Target: a minimum direct gap of 1.8 eV, within 0.1 eV, among 15 films that contain germanium. Each candidate is calculated in turn with PBEsol in Quantum ESPRESSO.

From earlier calculations, the mean nearest-neighbour distance of each candidate is:

```
candidate         crystal structure                    film  mean nearest-neighbour distance (Å)
GeSnO4(001)                  P2_1/c                   7.4 Å                                1.884
SiGeO4(110)                  C222_1                  14.9 Å                                1.646
PtGeSe(100)                  Pca2_1                   6.0 Å                                2.402
Zn2GeO4(110)                  I-42d                  10.1 Å                                1.795
ZnGeN2(010)                  P2_1/c                  15.9 Å                                1.873
Ca2ZrGeB2P2(100)                  –  8 Å, Zr at the surface                                2.179
Sc2GeTe2Se2(100)               Imm2                   5.6 Å                                2.607
SiGeN2O(001)                   P2_1                   9.6 Å                                1.701
Al2Ge2O7(001)                  C2/c                  13.7 Å                                1.749
TiGeO4(010)                    Cmmm                   6.4 Å                                1.842
GeO2(0001)                   P3_121                   7.6 Å                                1.759
Al4GeO8(001)                   C2/m                  22.7 Å                                1.795
Mg2Ge3O8(100)                  C2/m                   9.7 Å                                1.889
Si3GeO8(010)                   Immm                   9.0 Å                                1.749
HgGeSb2(11-20)                  R3m                   4.5 Å                                2.608
```

Earlier results for films that contain germanium show that those with a larger mean nearest-neighbour distance mostly have a smaller minimum direct gap. This guides the choice of candidates.

1. The first candidate is GeSnO4(001), and its minimum direct gap comes out as 1.0 eV.
2. The value is below target. A smaller mean nearest-neighbour distance should help, so SiGeO4(110) (mean nearest-neighbour distance 1.646 Å) was run next and gives 4.3 eV.
3. Drawing a straight line through the last two points places the target near a mean nearest-neighbour distance of 1.826 Å. TiGeO4(010) (1.842 Å) is nearest among those left and gives 1.8 eV.

Since this crystal fits, the search stops after three runs.